Which shear strain between [010] and [100] gives GeO2 (Pbcn) the right mean nearest-neighbour distance

Here we're looking for the shear strain between [010] and [100] that gives GeO2 (Pbcn) a mean nearest-neighbour distance of 1.8598 Å, within 0.0006 Å. The calculations are done with r2SCAN in the unnamed code. Keep in mind that the choices are 0, +1.5, +3 and +4.5 %. We can't do a run at any other setting.

Our first run is at 0 %, and it comes out at 1.8663 Å. Here the first run already used the outermost setting and landed too high. With only one side left to try, we take +3 %, and the result is 1.8599 Å. That lands inside the tolerance around the target of 1.8598 Å, so we stop.